The goal is a minimum direct gap of 2.129 eV, with a tolerance of 0.200 eV, among 12 films with (001) faces. We work through them one by one with r2SCAN calculations in VASP.

From earlier calculations, we already know the mean nearest-neighbour distance of each candidate:

```
candidate,crystal structure,film,mean nearest-neighbour distance (Å)
SrZrO3(001),Pnma,11.5 Å,2.124
Al4GeO8(001),C2/m,7.6 Å,1.779
HfO2(001),rutile,8.0 Å,1.989
NaBF4(001),Cmcm,3.4 Å,1.562
CdO(001),rock salt,7.1 Å,2.355
KHgSe(001),C2/m,14.5 Å,2.941
ZrTiO4(001),C2/m,21.7 Å,1.936
Sc2TaNbO8(001),Immm,10.3 Å,1.975
Ag4WO4(001),I4/mmm,4.8 Å,2.106
BaCeO3(001),Pnma,12.4 Å,2.288
BaMoS4(001),I4_1/a,4.1 Å,2.353
NaF(001),rock salt,11.4 Å,2.283
```

For films with (001) faces, the mean nearest-neighbour distance and the minimum direct gap have mostly moved in opposite directions in earlier results: a larger mean nearest-neighbour distance, a smaller minimum direct gap. That tells us where to look next. Let's begin with Sc2TaNbO8(001). Its minimum direct gap is 2.459 eV. We're over the target, so the next candidate should have a larger mean nearest-neighbour distance. HfO2(001) has 1.989 Å, and it comes out at 3.833 eV. Against what the rule of thumb suggests, HfO2(001) takes us further from the target, which shows the mean nearest-neighbour distance isn't the whole story. Since that's too high, we look for a larger mean nearest-neighbour distance. For NaF(001) the mean nearest-neighbour distance is 2.283 Å, and the result is 6.663 eV. The rule of thumb doesn't hold for NaF(001): the result got further from the target, so other things matter besides the mean nearest-neighbour distance. Since that's too high, we look for a larger mean nearest-neighbour distance. For KHgSe(001) the mean nearest-neighbour distance is 2.941 Å, and the result is 1.210 eV. Since that's too low, we look for a smaller mean nearest-neighbour distance. For CdO(001) the mean nearest-neighbour distance is 2.355 Å, and the result is 1.609 eV. Too low. We go to a smaller mean nearest-neighbour distance and take BaCeO3(001), whose mean nearest-neighbour distance is 2.288 Å. That gives 2.296 eV. That is within the tolerance, so this crystal is the one we were looking for, found after six runs.